We searched for the pressure that gave AlGaO3 (Cm) a lattice parameter b of 2.96 Å, within 0.01 Å. The calculations used PET-OMat-S in UPET. Runs were possible only at 0, 5, 10 and 20 GPa.

A first run at 20 GPa came out at 2.88 Å. Pressure usually shortens the lattice parameters. The value so far was too low, so this fixed the side to search. We ran 5 GPa and obtained 2.98 Å. A linear estimate put the target at about 8.0 GPa. The next run used 10 GPa, the nearest setting. Result: 2.96 Å. The target was 2.96 Å, and this result fell within the tolerance. The search ended.